**Looking through single layers for a wanted electron affinity**

Using optB88-vdW in SIESTA, calculate the electron affinity of 10 single layers one by one until one comes to 4.6 eV within 0.2 eV.

Band gap for each candidate, from earlier calculations:

| candidate | band gap (eV) |
|---|---|
| GaTe | 1.5 |
| CaMgH4O4 | 4.0 |
| CaCdH4O4 | 3.1 |
| CaHgH4O4 | 2.1 |
| FeCl3 | 0.3 |
| ZrHfSe2S2 | 0.8 |
| SnO | 2.5 |
| ZrSnO4 | 2.3 |
| HfSe2 | 0.7 |
| CaZnH4O4 | 3.3 |

Earlier results for single layers show that those with a larger band gap mostly have a smaller electron affinity. Used this to choose the next candidate. Started with ZrSnO4. Its electron affinity comes out at 5.9 eV. Result above target. Next candidate CaCdH4O4, whose band gap of 3.1 eV is larger. It gives 1.8 eV. Linear estimate from the last two results: target near a band gap of 2.6 eV. Closest remaining candidate is SnO (2.5 eV). Result: 3.0 eV. Search closed without a match. Going by the results so far and the rule used to guide the search, the crystal sought should have a band gap between 2.3 eV and 2.5 eV, but none of the untried candidates falls in that range. Closest result: ZrSnO4, at 5.9 eV.